Calculations with PBEsol in VASP 6.6.1 were run one candidate at a time to find which of 8 crystals of the Cu3Au type that contain aluminium had a maximum atomic spin moment of 2.47 μB, within 0.07 μB.

Before the search began, we collected the volume per atom of each candidate from earlier calculations, as shown in the table.

```
candidate,volume per atom (Å³)
CrAl3,14.451
AlCo3,10.965
AlNi3,10.893
AlFe3,11.652
ErAl3,18.359
Al3Mo,14.923
TmAl3,18.292
Mn3Al,11.594
```

Among crystals of the Cu3Au type that contain aluminium, earlier results indicated that the maximum atomic spin moment was mostly larger where the volume per atom was larger. The search was guided by this.

First, AlFe3 was calculated, giving a maximum atomic spin moment of 2.26 μB. Because the last result was too low, CrAl3, with a larger volume per atom of 14.451 Å³, was calculated next and gave 2.44 μB. This was the crystal we had been looking for, and the search ended there.